### Dependence of the in-plane stress of Al2Ga2InAs5 (Cm) on biaxial strain in the (001) plane

The biaxial strain in the (001) plane at which Al2Ga2InAs5 (Cm) attains an in-plane stress of −2.8 GPa, within 0.3 GPa, is sought through calculations with r2SCAN in VASP. Results are available solely for -2, -1, +1 and +2 %.

Run one, at −1 %, gives −1.3 GPa.

With the current value too high, the search moves to −2 %, because more stretching needs more tensile stress. This setting gives −2.8 GPa.

As this lies within the tolerance, no further runs are needed. The search took two runs.